This section finds the pressure that gives Ga2CdAs2 (Cmmm) a lattice parameter a of 3.7183 Å. The tolerance is 0.0050 Å. r2SCAN+D3(BJ) calculations in the unnamed code are used. The choice of setting is limited to 0, 2, 4 and 6 GPa.

At 2 GPa, the first run gives 3.7475 Å.

The current result is too high. It is known that pressure usually shortens the lattice parameters. This points to 6 GPa, which gives 3.6885 Å.

Drawing a straight line through the last two results gives about 4.0 GPa. At 4 GPa, the nearest setting, the result is 3.7161 Å.

The result meets the target of 3.7183 Å within the tolerance. The search ends after three runs.

The full list of runs is given below, in run order.

| pressure (GPa) | a (Å) |
|---|---|
| 2 | 3.7475 |
| 6 | 3.6885 |
| 4 | 3.7161 |